**Substitution energy among germanium-doped crystals**

The question addressed here is which of 12 germanium-doped crystals has a substitution energy of 2.0 eV, within 0.1 eV. The substitution energy is calculated for one candidate at a time with PBEsol in VASP. Previous calculations have established the distance to the site's neighbours of each candidate, and these values are summarized in the table.

| candidate | crystal structure | defect | mean distance to neighbours (Å) |
|---|---|---|---|
| LaIrSi3 | I4mm | Ge-doped, cell of 25 atoms | 2.6083 |
| HfCoNiSi2 | C2/m | Ge-doped, cell of 30 atoms | 2.2976 |
| InBSb2 | P-4m2 | Ge-doped, cell of 32 atoms | 2.6717 |
| Y3TlC | Pm-3m | Ge-doped, cell of 40 atoms | 3.4133 |
| Al6Ga | R-3m | Ge-doped, cell of 28 atoms | 2.8617 |
| TaGa3 | I4/mmm | Ge-doped, cell of 36 atoms | 2.8105 |
| GaPd5As | P4/mmm | Ge-doped, cell of 28 atoms | 2.7546 |
| B3PN2 | P3m1 | Ge-doped, cell of 24 atoms | 1.9513 |
| CsBi2 | cubic Laves | Ge-doped, cell of 24 atoms | 3.2511 |
| NiPt3Si4 | Pm | Ge-doped, cell of 32 atoms | 2.5109 |
| GaInAs2 | P3m1 | Ge-doped, cell of 36 atoms | 2.5385 |
| GaInP2 | Pm | Ge-doped, cell of 24 atoms | 2.4916 |

For germanium-doped crystals, the substitution energy has been found in most cases to decrease as the distance to the site's neighbours increases, which informs the selection of the next candidate. For Ge-doped InBSb2, the first candidate, the substitution energy is found to be 0.4 eV. The value lies below the target. The next candidate is therefore Ge-doped HfCoNiSi2, with a smaller distance to the site's neighbours of 2.2976 Å, and its calculation yields 0.8 eV. Because this value is below the target, the next calculation concerns Ge-doped B3PN2, whose distance to the site's neighbours is smaller, at 1.9513 Å. It returns 2.0 eV. With this value the search is complete, as this crystal meets the requirement.